Tuning the minimum optical phonon frequency of MgZnO2 (R-3m) by strain along [0001] under uniaxial stress

We ask at which strain along [0001] under uniaxial stress the minimum optical phonon frequency of MgZnO2 (R-3m) reaches 166 cm⁻¹, within 1 cm⁻¹, and answer with PBEsol calculations in the unnamed plane-wave code. Runs are available at -2.25, -1.5, -0.75 and 0 % and at no other setting.

At 0 %, the first calculation yields 162 cm⁻¹.

The opening run at the edge of the range returns a value below the target. That leaves settings on one side only, and -0.75 % comes next, with a result of 166 cm⁻¹. This falls inside the tolerance, and no further run is needed.